TaNb2N3 (Immm): reaching a target lattice parameter b by varying the pressure

For TaNb2N3 (Immm), the pressure is changed until the lattice parameter b comes to 4.3893 Å, within 0.0010 Å. Method: SevenNet-l3i5. Program: SevenNet. Runs are available only at 0, 1.5, 3 and 6 GPa.

Starting at 0 GPa gives 4.4022 Å. The value so far is too high. Since pressure usually shortens the lattice parameters, the next setting is 3 GPa. It gives 4.3892 Å.

That is close enough to 4.3893 Å. Search done after two runs. Interpolating between the runs gives about 2.98 GPa for exactly 4.3893 Å.